## Crystals of space group I4/mmm that contain ruthenium: screening by transverse speed of sound

Candidates are 11 crystals of space group I4/mmm that contain ruthenium. Want transverse speed of sound at 3.29 km/s, within 0.04 km/s. PBEsol in VASP 6.6.1, one at a time.

Candidates and their mean atomic mass, known in advance:

\begin{tabular}{lr}
\hline
candidate & mean atomic mass (u) \\
\hline
YRu2P2 & 71 \\
YRu2Ge2 & 87 \\
YRu2Si2 & 69 \\
LaRu2As2 & 98 \\
LaRu2Si2 & 79 \\
NiCu2Ru & 72 \\
LaRu2P2 & 81 \\
ZrRu2Si2 & 70 \\
Al2Ru & 52 \\
Ti3Ru2 & 69 \\
AgRu3 & 103 \\
\hline
\end{tabular}

We pick using a trend seen before in crystals of space group I4/mmm that contain ruthenium. Those with a higher mean atomic mass mostly have a lower transverse speed of sound. The trend is not assumed beyond crystals of space group I4/mmm that contain ruthenium.

Began with YRu2Si2, which gives 3.42 km/s. Over target, so higher mean atomic mass next. Candidate NiCu2Ru, mean atomic mass 72 u. Result: 2.53 km/s. This is below the target, so a crystal with a lower mean atomic mass is next: ZrRu2Si2, with 70 u. It gives 3.33 km/s. This is the crystal we were looking for. The search ends.